This search looks for the pressure that brings the heat capacity at 300 K of NaCl (rock salt) to 24.24 J/(K·mol of atoms), to within 0.09 J/(K·mol of atoms), using PBEsol calculations in VASP 6.6.1. Runs are available only at the following settings: 0, 2, 4 and 6 GPa.

A first calculation at 2 GPa gives 24.49 J/(K·mol of atoms). Too high, but a single run cannot show which way to move. The second run, at 6 GPa, yields 23.71 J/(K·mol of atoms).

A straight line through the last two runs reaches the target at about 3.3 GPa. The nearest available setting is 4 GPa, which gives 24.06 J/(K·mol of atoms). Between 2 GPa and 4 GPa the result passes the target of 24.24 J/(K·mol of atoms), but both values stay outside the tolerance and no further setting is available. The best result is 24.06 J/(K·mol of atoms), at 4 GPa. A straight line through the two results reaches the target at about 3.2 GPa.

Each run mentioned so far is listed below, ordered by the time it was made.

```
pressure (GPa),isobaric heat capacity at 300 K (J/(K·mol of atoms))
2,24.49
6,23.71
4,24.06
```